# Locating a required minimum direct gap among crystals of space group P-6m2

Among 8 crystals of space group P-6m2, a crystal with a minimum direct gap of 4.5 eV, within 0.1 eV, is sought. Candidates are calculated one after another with B3LYP, using VASP 6.6.1. Prior to these calculations, the structures had been relaxed with PBEsol.

The mean atomic mass is already known for each candidate and is listed in the following table.

| candidate | mean atomic mass (u) |
|---|---|
| ScAlIn2O6 | 39.8 |
| KSrSiO3F | 31.7 |
| ScAlBi2O6 | 58.6 |
| La2ScAlO6 | 44.6 |
| LaScO3 | 46.4 |
| KSrCO3F | 29.4 |
| Y2ScAlO6 | 34.6 |
| KSrGeO3F | 38.0 |

Among crystals of space group P-6m2, earlier results indicate that a higher mean atomic mass mostly goes with a smaller minimum direct gap. The search uses this as a guide. The first candidate is KSrCO3F, with a calculated minimum direct gap of 6.2 eV. Since the value exceeds the target, the next candidate should have a higher mean atomic mass. The calculation for LaScO3, whose mean atomic mass is 46.4 u, gives 3.8 eV. Joining the last two results by a straight line places the target near a mean atomic mass of 41.4 u. Among the candidates left, ScAlIn2O6 (39.8 u) is the closest, and its calculation yields 4.5 eV. With this result inside the tolerance, the search identifies this crystal as the one sought.